The density of SiGe (R-3m) depends on the strain along [11-20] under uniaxial stress. Which strain along [11-20] under uniaxial stress gives 3.76 g/cm³, within 0.01 g/cm³? PBE calculations in CP2K are used to find out. Runs are available only at -2, -1, 0, +1 and +2 %.

First run: 0 %, giving 3.79 g/cm³. So far the value is too high. The search moves to +2 % because stretching a crystal usually lowers its density. Result: 3.74 g/cm³. By a straight line through the last two results, the target lies near +1.2 %. So the next run is at +1 %. It gives 3.77 g/cm³. This meets the target of 3.76 g/cm³. No further runs.